A value of the share of As replaced by P is looked for at which the density of AlInAs2 (P-4m2) lies within 0.050 g/cm³ of 3.577 g/cm³. The calculations are done in SevenNet with SevenNet-l3i5. For this question, the settings at which runs can be carried out are 0, 25, 50, 75 and 100 %, and no others.

At 0 %, the first run gives 4.562 g/cm³.

A value that is too high was found at the first setting, which lies at the edge of the available range. All remaining candidates are on one side of it. 25 % is therefore chosen, and the result is 4.357 g/cm³.

Since the last step was in the right direction but too short, the next run is made at 50 %, further along. It gives 4.125 g/cm³.

The value has moved towards the target, but not far enough. So the setting is moved further in the same direction, to 75 %, where 3.862 g/cm³ is obtained.

Moving in the same direction as before, the next run is made at 100 %. This is done because the last step went the right way but not far enough. It gives 3.586 g/cm³.

The required accuracy has been reached, and the search is finished with five runs.